For a set of 11 crystals that contain tin, a candidate with an effective hole mass of 0.664 mₑ, within 0.050 mₑ, was sought. The calculations were performed with VASP and PBEsol, one candidate at a time. Earlier calculations provide the minimum direct gap for every candidate. These values are given below.

| candidate | minimum direct gap (eV) |
|---|---|
| Cs2BaSnI6 (P4/m) | 1.6 |
| GeSnO4 (P6_3) | 2.5 |
| ZnCdSnTe3 (P3m1) | 1.1 |
| K2SnAs2 (Ibam) | 1.1 |
| SnPb4Te5 (I4/mmm) | 0.4 |
| Li2WSnS6 (R3) | 0.6 |
| Na2BeSnS4 (I-4) | 2.3 |
| Si3Ge2SnN8 (C2/m) | 1.2 |
| Li2SnO2 (P-3m1) | 1.1 |
| Rb2SnPbI6 (P4/mmm) | 0.6 |
| ZrTiSnPbO6 (Imm2) | 2.1 |

Among crystals that contain tin, a larger minimum direct gap has been found in earlier results to go mostly with a larger effective hole mass, and the selection was guided accordingly. The calculation for GeSnO4, chosen as the first candidate, yielded 3.285 mₑ. Since the value exceeded the target, SnPb4Te5, with a smaller minimum direct gap of 0.4 eV, was calculated next, yielding 0.103 mₑ. Since the value fell short of the target, Li2WSnS6, with a larger minimum direct gap of 0.6 eV, was calculated next, yielding 0.423 mₑ. This result is too low, so a crystal with a larger minimum direct gap was chosen next: ZnCdSnTe3, whose minimum direct gap is 1.1 eV. It gave 0.391 mₑ. The value for ZnCdSnTe3 runs against the assumed trend and lies further from the target, which shows that more than the minimum direct gap is involved. Further candidates were considered. As the value was too low, Si3Ge2SnN8 was taken next because of its larger minimum direct gap of 1.2 eV. A value of 0.649 mₑ was obtained. This crystal is therefore the one that was sought, and the search was ended.